Which of 11 crystals that contain gallium has a formation energy of -0.38 eV/atom, within 0.05 eV/atom? To find out, the formation energy is calculated with PET-MAD-S 1.6 in UPET 0.3.1, one candidate at a time.

The mean atomic mass of every candidate is already known and listed below.

```
candidate            mean atomic mass (u)
ZnGa2S4 (Ama2)                       47.6
Ga2BSb2As (P3m1)                     78.1
ScAl2GaN4 (R-3m)                     28.1
AlGaSbN (Cm)                         58.1
Sc3Ga2N5 (C2/m)                      34.4
Al5GaAs6 (P31m)                      54.5
AlGa2Sb2As (P3m1)                    80.8
AlGaInSb2P (C222_1)                  81.0
GaInS3 (P6_3/mmc)                    56.1
GaAgTe2 (I4/mcm)                    108.2
Ga6As5N (P31m)                       67.2
```

A pattern from earlier results for crystals that contain gallium helps here: those whose mean atomic mass is higher mostly have a formation energy that is higher.

We begin with Ga2BSb2As. Its formation energy comes out as -0.03 eV/atom. Since the result is too high, the search turns to AlGaSbN, whose mean atomic mass is lower at 58.1 u. Its result is -0.38 eV/atom. This crystal meets the target, and the search stops here.